**Picking a crystal with a given transverse speed of sound from crystals that contain tin**

We are looking for a crystal among 9 crystals that contain tin with a transverse speed of sound of 1.0 km/s, give or take 0.1 km/s. Each candidate is calculated in turn with MACE-MPA-0 in MACE.

From previous calculations, we already know the volume per atom of every candidate. They are listed below.

| candidate | structure | volume per atom (Å³) |
|---|---|---|
| TiSi2SnO8 | Immm | 9.74 |
| Mg2In2HgSn | Pm | 24.61 |
| SiSn2Pb7 | R3m | 38.39 |
| HfSi2SnO8 | P-1 | 10.11 |
| Zn2Cu4GeSnSe8 | Amm2 | 23.25 |
| Si3Sn3Pb4 | Cm | 32.38 |
| Si5Ge2Sn2C | Cm | 21.22 |
| Mg4SiGeSn2O12 | R3 | 10.39 |
| Ba6GeSnO2 | Fm-3m | 32.33 |

The choice is guided by a trend seen in earlier results for crystals that contain tin: the ones with a larger volume per atom mostly have a lower transverse speed of sound.

The first candidate, Mg4SiGeSn2O12, gives 4.5 km/s. That is too high. The next candidate, Si3Sn3Pb4, has a larger volume per atom (32.38 Å³) and gives 1.3 km/s. That is too high, so we pick a crystal with a larger volume per atom next: SiSn2Pb7, whose volume per atom is 38.39 Å³. It gives 1.0 km/s. This is close enough to the target of 1.0 km/s, so the search ends with this crystal after three runs.